**Selecting among crystals of the Cu3Au type that contain iridium by elastic constant C12**

Among 8 crystals of the Cu3Au type that contain iridium, one is sought whose elastic constant C12 is 260 GPa, within 3 GPa. Each candidate is calculated in turn, using MACE-MPA-0 in MACE.

For each candidate, the mean nearest-neighbour distance is already known from earlier calculations. The following table gives these values.

| candidate | mean nearest-neighbour distance (Å) |
|---|---|
| GaIr3 | 2.7448 |
| TaIr3 | 2.7753 |
| Ir3Si | 2.7062 |
| InIr3 | 2.8161 |
| PtIr3 | 2.7425 |
| HfIr3 | 2.8089 |
| NbIr3 | 2.7807 |
| ZrIr3 | 2.8213 |

The choice is guided by earlier results. For crystals of the Cu3Au type that contain iridium, those with a larger mean nearest-neighbour distance mostly show a lower elastic constant C12.

The search begins with PtIr3, which gives 282 GPa. The value is too high. So the search moves to a larger mean nearest-neighbour distance. The next candidate is TaIr3 (2.7753 Å), which gives 269 GPa. By a linear estimate, the target needs a mean nearest-neighbour distance of about 2.7980 Å. Among the remaining crystals, HfIr3 is closest (2.8089 Å). It gives 201 GPa. A linear estimate from the last two results places the target near a mean nearest-neighbour distance of 2.7797 Å. The closest remaining candidate is NbIr3 (2.7807 Å). It gives 259 GPa. This crystal is the one sought. The search took four runs.